Which of 15 sodium-doped crystals has a change in volume per atom of 1.59 %, within 0.20 %? The change in volume per atom is calculated for one candidate at a time, with PBEsol in the unnamed code.

Each candidate has a known distance to the site's neighbours. These values come from earlier calculations and are listed below.

| candidate | crystal structure | defect | mean distance to neighbours (Å) |
|---|---|---|---|
| LiOsO3 | R-3c | Na-doped, cell of 40 atoms | 2.125 |
| MoP | WC type | Na-doped, cell of 36 atoms | 2.526 |
| InGaZnO4 | R3m | Na-doped, cell of 49 atoms | 2.367 |
| LiO | P6_3/mmc | Na-doped, cell of 72 atoms | 2.241 |
| Sr6TaO8 | Fm-3m | Na-doped, cell of 30 atoms | 2.587 |
| SrCaTi2O6 | I-42m | Na-doped, cell of 40 atoms | 2.660 |
| Ba4Zr3O10 | I4/mmm | Na-doped, cell of 34 atoms | 2.907 |
| Ir | fcc | Na-doped, cell of 27 atoms | 2.720 |
| SiO2 | P3_221 | Na-doped, cell of 27 atoms | 2.257 |
| BaRuO3 | cubic perovskite | Na-doped, cell of 35 atoms | 2.809 |
| BaTiO3 | R3m | Na-doped, cell of 45 atoms | 2.821 |
| SrCl2 | fluorite | Na-doped, cell of 48 atoms | 3.011 |
| Cu2ZnSnS4 | I-4 | Na-doped, cell of 32 atoms | 2.563 |
| ZrHf3Mo2N6 | R3 | Na-doped, cell of 48 atoms | 2.361 |
| ZrHfSn | P-62m | Na-doped, cell of 27 atoms | 2.794 |

Among sodium-doped crystals, a larger distance to the site's neighbours mostly goes with a smaller change in volume per atom. Earlier results show this. We use it to pick the next candidate. For Na-doped InGaZnO4, the first candidate, the calculation gives 0.17 %. Too low. We move to a smaller distance to the site's neighbours and pick Na-doped LiO (2.241 Å). The result is 1.71 %. Close enough. This is the crystal with a result near 1.59 %, and no more candidates are needed.